**Search among crystals of space group Cmcm for a target density**

The question was which of 9 crystals of space group Cmcm has a density of 9.810 g/cm³, within 0.300 g/cm³. We calculated the density for one candidate at a time with MACE-MPA-0 in MACE.

We used the known mean atomic mass of the candidates, listed here.

| candidate | mean atomic mass (u) |
|---|---|
| CdSeO4 | 42.6 |
| RbNaSe | 62.5 |
| SrZnO2 | 46.2 |
| PbTe | 167.4 |
| Hf3AlN | 115.3 |
| V3Mo | 62.2 |
| RbClO4 | 30.8 |
| AgBi2 | 175.3 |
| ZrAl | 59.1 |

For crystals of space group Cmcm, earlier results indicated that the density is mostly higher where the mean atomic mass is higher. The choice was guided by this. A first calculation for ZrAl gave 5.090 g/cm³. This was too low, so a crystal with a higher mean atomic mass came next: PbTe, whose mean atomic mass is 167.4 u. It gave 7.769 g/cm³. Too low. The next candidate, AgBi2, had a higher mean atomic mass of 175.3 u and came out at 9.868 g/cm³. The result was within the tolerance, and the search ended with this crystal.